The aim is to find, among 11 films that contain phosphorus, one with an ionisation energy of 5.56 eV to within 0.03 eV. I compute the ionisation energy for one candidate at a time using HSE06@PBE in GPAW. For the crystal structures, I relied on a prior relaxation performed with PBE.

From earlier calculations, I have the following values of band gap for the candidates.

```
candidate             crystal structure                    film  band gap (eV)
Al4GaAsP4(010)                       Cm                   7.9 Å           2.09
Al2GaP2N(100)                     I-4m2                   3.7 Å           2.28
GaIn2P3(100)                      I-4m2                   4.1 Å           2.24
Al6As5P(010)                         Cm                   6.0 Å           1.03
ZnP2(001)                        P2_1/c                   3.7 Å           1.45
GaIn2AsP2(100)                     Imm2                   8.3 Å           1.85
Si15P2N18(0001)                       –   7 Å, P at the surface           2.76
Al3Ga3Sb3As2P(10-10)               P31m                   6.3 Å           0.94
Ga2InP3(110)                     Cmc2_1                   3.9 Å           2.91
InP(110)                              –  13 Å, P at the surface           1.58
Li3P(11-20)                    P6_3/mmc                   8.5 Å           1.58
```

Since earlier results for films that contain phosphorus mostly pair a larger band gap with a higher ionisation energy, I use the band gap to pick which candidate to try. I start with Li3P(11-20), whose ionisation energy comes out as 4.38 eV. The result falls short of the target. I therefore choose Ga2InP3(110), whose band gap is larger at 2.91 eV, and obtain 6.13 eV. A linear estimate from the last two points gives a band gap of about 2.48 eV. I therefore calculate Al2GaP2N(100), with 2.28 eV the closest remaining, and get 5.63 eV. The last two results, joined by a straight line, place the target at a band gap of roughly 2.19 eV. I take GaIn2P3(100), whose band gap of 2.24 eV is closest, and obtain 5.80 eV. With GaIn2P3(100), the value moved away from the target. Evidently the band gap is not the only factor at play. Since the value is too high, the next candidate should have a smaller band gap. I take GaIn2AsP2(100) (1.85 eV), which yields 5.57 eV. This crystal is the one sought, as its value is close enough to 5.56 eV to meet the tolerance.